**Step by step: reaching a chosen in-plane stress in NbW2Si3Ge3 (I4mm) by changing the biaxial strain in the (100) plane**

Our question is simple to state: what biaxial strain in the (100) plane brings the in-plane stress of NbW2Si3Ge3 (I4mm) to 6.477 GPa, to within 0.700 GPa? Calculations with PBEsol in SIESTA will tell us. Runs are available at -2, -1, +1 and +2 % and at no other settings.

We start at -1 % and get -3.611 GPa. It helps to recall that more stretching needs more tensile stress. With the value too low, this points us toward +2 %, which gives 6.671 GPa. This is within the tolerance of the target, so the search ends here after two runs.